### A crystal with the wanted band gap, picked from crystals that contain tin

Task: among 8 crystals that contain tin, find one with a band gap of 4.81 eV to within 0.20 eV. Candidates are calculated one after another with PBE in VASP. The crystal structures were relaxed beforehand with LDA.

The candidates with their known mean atomic mass:

```
candidate           mean atomic mass (u)
Sr2HfSnO6 (I4/m)                      57
SiGeSnO6 (P2)                         35
BaSn3 (P6_3/mmc)                     123
GeSn (P-6m2)                          96
Cu2SnS3 (Cc)                          57
SiGe2SnO8 (C2/m)                      35
BaSrZrSnO6 (F-43m)                    53
Hf2Sn2Pb3C3 (R3m)                    125
```

Earlier results for crystals that contain tin show that those with a higher mean atomic mass mostly have a smaller band gap, which helps pick the next candidate. First candidate: Sr2HfSnO6, with a band gap of 4.57 eV. Below target. Next is BaSrZrSnO6, with a lower mean atomic mass (53 u). Result: 4.76 eV. So this crystal is the one the search was after. Done after two runs.